### Density of SiC (zinc blende) as a function of strain along [111] under uniaxial stress: locating a target value

The aim is to find the strain along [111] under uniaxial stress at which the density of SiC (zinc blende) reaches 3.34 g/cm³, to within 0.01 g/cm³. This is answered with Tersoff calculations in LAMMPS 22 Jul 2025. It should be borne in mind that the workflow permits runs at -3, -1.5, 0, +1.5 and +3 % alone.

Starting at +3 % yields 3.22 g/cm³. The value so far is too low. Since stretching a crystal usually lowers its density, the next setting lies on the side this indicates, and +1.5 % gives 3.26 g/cm³. The last two points, joined by a straight line, meet the target at around -1.5 %. Taking the nearest available setting, -1.5 %, the result is 3.34 g/cm³. That lies within tolerance of the target of 3.34 g/cm³, and the search stops after three runs.